Ionisation energy of SnSe2 (single layer) as a function of biaxial strain in its plane

Calculations with PBEsol+D3(BJ) in Quantum ESPRESSO are used to find the biaxial strain in its plane that brings the ionisation energy of SnSe2 (single layer) to 6.12 eV within 0.01 eV. The geometries were taken from an earlier relaxation with PBE. Calculations are available only at the following settings: 0, +0.5, +1 and +2 %.

An initial run is made at 0 % and gives 6.09 eV.

The opening run was placed at the end of the range and returned a value below the target. This leaves candidate settings on one side only. The run at +1 % follows and yields 6.18 eV.

From a straight line through the previous two points, the target should be reached at roughly +0.33 %. The next run, at +0.5 %, gives 6.14 eV.

Although the results for 0 % and +0.5 % enclose the target of 6.12 eV, neither lies within the tolerance, and no setting between them is available. The closest result is 6.14 eV, obtained with +0.5 %. A linear estimate puts the required setting at about +0.30 %.